**Formation energy across crystals with the cubic perovskite structure: a screening study**

This search covers 9 crystals with the cubic perovskite structure, and the aim is a formation energy of -1.40 eV/atom within 0.04 eV/atom. Candidates are calculated one by one with PBE in GPAW.

The table below lists the volume per atom for each candidate, taken from earlier calculations.

| candidate | volume per atom (Å³) |
|---|---|
| GeSiO3 | 9.46 |
| TiSnO3 | 12.31 |
| LaFeS3 | 19.36 |
| NaPbI3 | 51.26 |
| TlSnF3 | 20.83 |
| CsScCl3 | 27.69 |
| RbPbBr3 | 42.66 |
| RbPbI3 | 52.06 |
| CaTiO3 | 11.76 |

For crystals with the cubic perovskite structure, earlier results point to a link: a larger volume per atom usually comes with a higher formation energy. The search uses this as a guide. The search opens with TiSnO3, which gives -2.16 eV/atom. Since the result is below the target, the next candidate has a larger volume per atom. The choice is CsScCl3 (27.69 Å³), which gives -1.96 eV/atom. With the result too low, RbPbBr3 is chosen for its larger volume per atom of 42.66 Å³. It yields -1.34 eV/atom. Based on the results so far and the selection rule, the crystal sought should have a volume per atom between 27.69 Å³ and 42.66 Å³. None of the candidates not yet tried lies there, so the search closes after three runs without a match. The closest computed value belonged to RbPbBr3: -1.34 eV/atom.